The question here is which of 11 crystals of 5 elements has a mean nearest-neighbour distance of 2.4101 Å, within 0.0090 Å. I calculated the mean nearest-neighbour distance for one candidate at a time with rev-vdW-DF2 in Quantum ESPRESSO 7.5.

Below, each candidate is listed with its mean atomic mass, which is already known.

| candidate | mean atomic mass (u) |
|---|---|
| Bi2Sb2TeSe2S3 (Pm) | 104.32 |
| Ge2Sn2TeSeS2 (Pm) | 81.67 |
| Mo4Te3Se3SO (Pm) | 87.63 |
| BaPb2C2O6F2 (R-3m) | 54.60 |
| Ge3PbTeSe2S (Pm) | 92.84 |
| TaNbWMoSe8 (Pmm2) | 98.78 |
| ReWMo2P4I4 (Pm) | 99.45 |
| NbReWMoS8 (Pmm2) | 67.95 |
| Ge2Sn2TeSe2S (Pm) | 87.54 |
| NbMoTe2SeS (P3m1) | 92.51 |
| Ge3PbTe2SeS (Pm) | 98.92 |

In earlier results for crystals of 5 elements, those with a higher mean atomic mass mostly had a larger mean nearest-neighbour distance. I relied on this when choosing the next candidate. I began with Mo4Te3Se3SO, which gave 2.4665 Å. The value was too high. Ge2Sn2TeSe2S has a lower mean atomic mass (87.54 u) and gave 2.6371 Å. With Ge2Sn2TeSe2S, the value moved away from the target instead of toward it, so the mean atomic mass cannot be the only factor. With the result too high, a lower mean atomic mass was called for, and Ge2Sn2TeSeS2 (81.67 u) came next, giving 2.5934 Å. A straight line through the last two results put the target at a mean atomic mass of about 57.05 u. Of the remaining candidates, BaPb2C2O6F2 came nearest (54.60 u) and gave 1.7076 Å. As the result was below the target, the next candidate needed a higher mean atomic mass. NbReWMoS8, with 67.95 u, gave 2.4113 Å. With this result inside the tolerance, this crystal is the one sought, found after five runs.